Step by step: setting the strain normal to the plane of Zn2Al5 (C2/m) with the biaxial strain in the (001) plane

Here we search for the biaxial strain in the (001) plane that gives Zn2Al5 (C2/m) a strain normal to the plane of 1.882 %, to within 0.400 %. The calculations are done with PBE, using the unnamed plane-wave code. The settings available to us are limited to -3, -1.5, +1.5 and +3 %, so the search has to stay within these values.

To start, we run the calculation at −3 %. It gives 5.233 %. The value so far is too high. We know that a crystal that is stretched in a plane usually gets thinner across it, so the next setting should lie on the side this points to. We try −1.5 %, which gives 1.703 %. That result lies within the tolerance, and we can stop here. The search took two runs.